# Finding a target formation energy among crystals that contain phosphorus

The task is to find which of 8 crystals that contain phosphorus has a formation energy of −0.09 eV/atom, within 0.02 eV/atom. We calculate the formation energy one candidate at a time with MACE-MPA-0 in MACE.

The following table gives the volume per atom of the candidates, taken from earlier calculations.

```
candidate,structure,volume per atom (Å³)
GaIn3Sb3P,Amm2,32.261
MgSiP2,I-42d,21.153
Al8Ga2SbAs5P4,C2,22.815
ZrHfPdP,P2_1/m,17.604
Ga7As3PN3,R3m,17.948
Li4Ru3MoP4,Amm2,15.686
Mo2P3,P-6m2,15.210
Mn2PtRuP2,Pmn2_1,13.824
```

For crystals that contain phosphorus, earlier results link a larger volume per atom to a higher formation energy in most cases, and the search follows this trend. First, ZrHfPdP yields −0.96 eV/atom. The result falls short of the target. We move to a larger volume per atom and take GaIn3Sb3P (32.261 Å³), which yields −0.10 eV/atom. This crystal fits the target of −0.09 eV/atom, and the search stops here.